This search looks for the shear strain between [100] and [001] at which the band gap of Al2AsP (P-4m2) equals 2.538 eV, to within 0.010 eV. All runs are done with PBE0 in PySCF 2.15.1. The structures were relaxed with a different method, PBE, before these calculations. The available settings are 0, +1.5, +3 and +4.5 %, and no others can be run.

The search starts at +3 %. The result is 2.629 eV. The value is too high. With only one run the direction is unknown, so the next run is at +4.5 %. It gives 2.534 eV.

This is within the tolerance. The search is complete. Interpolated between the runs, 2.538 eV itself lies at about +4.44 %.